Calculations with MACE-MPA-0+D3(BJ) in MACE are carried out at several settings of share of O replaced by F in order to determine where the lattice parameter c of TiSiO4 (Cmmm) reaches 2.673 Å, within 0.006 Å. Runs can be carried out at 0, 6.25, 12.5 and 25 % only.

A first calculation is carried out at 6.25 %. It gives 2.777 Å. The target has been exceeded. A second point is needed to determine the direction, so a run at 0 % follows, giving 2.790 Å. Reversing the direction of the search, the next run is made at 12.5 %. It gives 2.761 Å. Since the previous step moved toward the target without reaching it, the setting is advanced to 25 %, where the result is 2.673 Å. The result matches the target within the tolerance, and the workflow stops after four runs.

For reference, all runs described above are summarised below in chronological order.

\begin{tabular}{lr}
\hline
share replaced (\%) & c (Å) \\
\hline
6.25 & 2.777 \\
0 & 2.790 \\
12.5 & 2.761 \\
25 & 2.673 \\
\hline
\end{tabular}